One candidate at a time, rSCAN calculations in VASP are used to find which of 14 crystals of space group Cmmm reaches a volume per atom of 9.287 Å³, to within 0.300 Å³.

Already available for all candidates is the mean atomic mass:

```
candidate,mean atomic mass (u)
Ti2SiGe,49.11
ScAlGa2N4,33.43
HfGeO4,52.52
In3Ni2Pd,94.71
ZrGeO4,37.98
FeCo,57.39
TiGeO4,30.75
VAlO4,23.65
VInO4,38.29
HfSi3O8,32.56
HfSnO4,60.20
NaLiTa2O6,48.78
Cu3Rh,73.39
HfSi,103.29
```

For crystals of space group Cmmm, a higher mean atomic mass has mostly been found together with a larger volume per atom in earlier results. The next candidate was selected on this basis.

1. Starting with ScAlGa2N4, a volume per atom of 9.606 Å³ is obtained.
2. Too high. Next is TiGeO4, whose mean atomic mass is lower (30.75 u). Result: 9.930 Å³.
3. Contrary to expectation, TiGeO4 lies further from the target. So the mean atomic mass alone does not decide the outcome, and the search goes on. To bring the value down, VAlO4 is calculated (mean atomic mass 23.65 u, lower): 9.208 Å³.

With this result the search ends, since this crystal is the one being looked for.